Which of 15 crystals of space group Pmm2 has a minimum direct gap of 2.646 eV, to within 0.090 eV? We calculate the minimum direct gap one candidate at a time with PBEsol in GPAW 26.7.0.

From earlier calculations, the candidates have the following mean nearest-neighbour distances.

<table>
<tr><th>candidate</th><th>mean nearest-neighbour distance (Å)</th></tr>
<tr><td>Al2In4As3P3</td><td>2.496</td></tr>
<tr><td>BeCd2PbSe4</td><td>2.465</td></tr>
<tr><td>CaTi2PbO6</td><td>1.964</td></tr>
<tr><td>NaYSO</td><td>2.326</td></tr>
<tr><td>ZnCdSeS</td><td>2.417</td></tr>
<tr><td>Zn4TeSe3</td><td>2.463</td></tr>
<tr><td>Zr3TiSe8</td><td>2.552</td></tr>
<tr><td>Al5GaAs6</td><td>2.461</td></tr>
<tr><td>MgZnHg2Se4</td><td>2.561</td></tr>
<tr><td>Ba2TiSnO6</td><td>2.134</td></tr>
<tr><td>Zr3TiS8</td><td>2.422</td></tr>
<tr><td>Nb2CuBiO6</td><td>2.030</td></tr>
<tr><td>Cd8Te7Se</td><td>2.758</td></tr>
<tr><td>Zr3TiO8</td><td>1.996</td></tr>
<tr><td>ZnPbSeS</td><td>2.502</td></tr>
</table>

Among crystals of space group Pmm2, a larger mean nearest-neighbour distance has in earlier results mostly gone with a smaller minimum direct gap, and we use this to pick the next candidate.

First we calculate MgZnHg2Se4 and obtain 0.152 eV. That falls short. A crystal with a smaller mean nearest-neighbour distance is next, namely CaTi2PbO6 at 1.964 Å, giving 2.585 eV. CaTi2PbO6 gives 2.585 eV, which meets the target. We needed two runs.